Matching the in-plane stress of Al3GaSb4 (P-43m) to a target through the biaxial strain in the (001) plane

Question: which biaxial strain in the (001) plane gives Al3GaSb4 (P-43m) an in-plane stress of -1.62 GPa, to within 0.20 GPa? Runs with CP2K 2026.2 at the PBE level settle it. We can run at -2, -1, +1 and +2 % and at no other setting.

The first run, at +2 %, gives 1.49 GPa. With the value too high and given that more stretching needs more tensile stress, the search continues at -1 %: -0.82 GPa. A straight line through the last two runs reaches the target near -2.0 %. The nearest available setting, -2 %, gives -1.71 GPa. The target, -1.62 GPa, is met within tolerance, and the search ends.